For Ge2SeS (R-3m), we search for the pressure that gives a lattice parameter c of 18.561 Å, within 0.020 Å, using r2SCAN as implemented in VASP 6.6.1. We compute this quantity only at 0, 2, 4 and 6 GPa.

We start at 4 GPa and obtain 18.708 Å.

With the current value too high, we turn to 6 GPa, because pressure usually shortens the lattice parameters. This run yields 18.560 Å.

This run satisfies the tolerance and completes the search.

By interpolation between the runs, the exact target of 18.561 Å corresponds to about 5.99 GPa.